Calculations with PET-MAD-S 1.6, performed in UPET 0.3.1, were used to establish at which pressure the mean nearest-neighbour distance of HfTi5Si6 (Pmmm) came to 2.5837 Å within a tolerance of 0.0020 Å. Runs were possible only at the following settings: 0, 5, 10 and 20 GPa.

At 0 GPa, the initial calculation yielded 2.6135 Å.

The current value was too high, and because pressure usually brings the atoms closer together, the search turned to the side this implied. At 5 GPa the result was 2.5968 Å.

The last two results, joined by a straight line, pointed to roughly 8.9 GPa. Since 10 GPa was the nearest available setting, the run was made there, giving 2.5840 Å.

This value satisfied the tolerance set for the target, and the search finished after three runs in total.

The following table records every run in the sequence in which it was carried out.

| pressure (GPa) | mean nearest-neighbour distance (Å) |
|---|---|
| 0 | 2.6135 |
| 5 | 2.5968 |
| 10 | 2.5840 |